### TaNb2C3 (Immm): adjusting biaxial strain in the (001) plane to reach a chosen minimum optical phonon frequency

Using r2SCAN in the unnamed plane-wave code, we look for the biaxial strain in the (001) plane at which the minimum optical phonon frequency of TaNb2C3 (Immm) comes to 119.82 cm⁻¹, with a tolerance of 0.50 cm⁻¹. We can only run the calculations at -2, -1, 0, +1 and +2 %.

The search starts at 0 %, where the result is 126.04 cm⁻¹. Because the result is too high and one run gives no direction, we add a run at −1 %, which yields 128.27 cm⁻¹. Drawing a straight line through the last two results, we place the target at about +2.8 %. At +2 %, the nearest setting we can use, the result is 120.13 cm⁻¹. This lies within the tolerance of the target, so the search ends after three runs.